Which of the crystals of space group P4/mmm has the wanted density of states near the Fermi level

Which of 12 crystals of space group P4/mmm has a density of states near the Fermi level of 0.696 states/eV per atom, within 0.030 states/eV per atom? The density of states near the Fermi level is calculated for one candidate at a time, with r2SCAN+rVV10 in VASP. Structure relaxation was done separately, with PBE.

For every candidate, the mean atomic mass is known in advance:

| candidate | mean atomic mass (u) |
|---|---|
| Ru6SiGe | 88 |
| MnNi | 57 |
| Sr2TiNbO6 | 41 |
| YHfRu2 | 117 |
| La2TiRuO6 | 52 |
| RuWN2 | 78 |
| LiCuH2 | 18 |
| NbCr3N4 | 38 |
| NaBi | 116 |
| Ta2W | 182 |
| ScHfRu2 | 106 |
| SrFeCO2 | 37 |

Earlier results for crystals of space group P4/mmm show a trend. Those with a higher mean atomic mass mostly have a higher density of states near the Fermi level. This guides the choice. First up: La2TiRuO6, with a density of states near the Fermi level of 0.225 states/eV per atom. This falls short. A higher mean atomic mass should help, so YHfRu2 is tried. Its mean atomic mass is 117 u, its result 0.388 states/eV per atom. Too low. We move to a higher mean atomic mass and pick Ta2W (182 u). The result is 0.881 states/eV per atom. After three runs, no match has turned up. The guiding rule, together with these results, places the wanted mean atomic mass between 117 u and 182 u. No candidate left to try lies inside that window. Of all the crystals computed, Ta2W came nearest, with 0.881 states/eV per atom.